The question was which of 10 crystals of space group F-43m that contain oxygen had a maximum zone-centre phonon frequency without LO shift of 630.0 cm⁻¹, within 10.0 cm⁻¹. We calculated the maximum zone-centre phonon frequency without LO shift one candidate at a time, with PBE in the unnamed code.

Earlier work had computed the mean nearest-neighbour distance for all candidates. The values follow.

```
candidate   mean nearest-neighbour distance (Å)
CaSO4                                     1.608
HfSiO4                                    1.684
TiSiO4                                    1.662
BaNaLaTeO6                                2.158
CsLiWO4                                   2.059
BaLaAgTeO6                                2.188
BaLiBiTeO6                                2.138
BaNaTiBiO6                                2.172
ZrSiO4                                    1.688
BaHfTiSnO6                                2.175
```

Among crystals of space group F-43m that contain oxygen, a larger mean nearest-neighbour distance had mostly gone with a lower maximum zone-centre phonon frequency without LO shift in earlier results. We used this to choose.

1. A first calculation on BaNaLaTeO6 gave a maximum zone-centre phonon frequency without LO shift of 722.1 cm⁻¹.
2. Above the target. A crystal with a larger mean nearest-neighbour distance was needed. We took BaLaAgTeO6 (2.188 Å), which gave 631.6 cm⁻¹.

This crystal met the target of 630.0 cm⁻¹. The search ended.